Goal: find one of 15 crystals of space group R-3m that contain tin with a volume per atom of 15.883 Å³, within 0.700 Å³. Candidates are calculated one by one with PBEsol in VASP 6.6.1. The mean atomic mass is already known for each candidate:

| candidate | mean atomic mass (u) |
|---|---|
| GeSn5N8 | 55.59 |
| MgSn2Sb2 | 101.05 |
| SiSn | 73.40 |
| Ni3Sn2Te2 | 95.53 |
| Ni3Sn2O2 | 63.64 |
| MgSn2P2 | 64.73 |
| SiGe3Sn2N8 | 42.53 |
| Y4Ti3SnO14 | 38.27 |
| Sn2SeO3 | 60.73 |
| MgSn2Bi2 | 135.94 |
| NbSnH4 | 35.94 |
| GeSnSe2 | 87.32 |
| Cs4Au7Sn2 | 165.22 |
| MgSn2As2 | 82.31 |
| CdSnS2 | 73.81 |

In earlier results for crystals of space group R-3m that contain tin, the mean atomic mass and the volume per atom mostly rise together. A higher mean atomic mass points to a larger volume per atom. This guides the search.

1. We start with Y4Ti3SnO14. It gives 11.839 Å³.
2. Below the target, so we move to a higher mean atomic mass. Sn2SeO3 has 60.73 u and gives 17.022 Å³.
3. By a straight line through the last two points, the target lies at a mean atomic mass near 55.79 u. We pick GeSn5N8, with 55.59 u. It gives 12.684 Å³.

The search ends without a match. Based on the results so far and the search rule, the wanted crystal should have a mean atomic mass between 55.59 u and 60.73 u. No untried candidate has a mean atomic mass in that range. The closest result was for Sn2SeO3, with 17.022 Å³.